We ask at which share of Ti replaced by Zr the lattice parameter c of TiO2 (I4_1/amd) reaches 10.163 Å within 0.050 Å, and answer this with PBEsol calculations in Quantum ESPRESSO. We compute this quantity only at 0, 25, 50, 75 and 100 %.

We start at 75 % and obtain 10.414 Å. A second run at 100 % gives 10.649 Å. It is needed because the first value is too high and one run does not show which way to move. A linear estimate from the last two runs puts the target near 48 %, so we run at 50 %, the closest available setting, and obtain 10.133 Å. With this value inside the tolerance around the target of 10.163 Å, the search concludes.